Runs with PBE in SIESTA 5.4.2 are to find the pressure at which the minimum direct gap of MgSe (wurtzite) is 2.92 eV, within 0.02 eV. Only 0, 1.5, 3, 4.5 and 6 GPa are available as settings.

At 0 GPa the result is 2.57 eV.

Value too low at the extreme setting of the first run. That leaves settings on one side only. Next: 1.5 GPa, giving 2.70 eV.

By a linear estimate the target lies at about 4.0 GPa. Next run at 4.5 GPa, the nearest setting: 2.92 eV.

This lies within tolerance. No further runs are needed.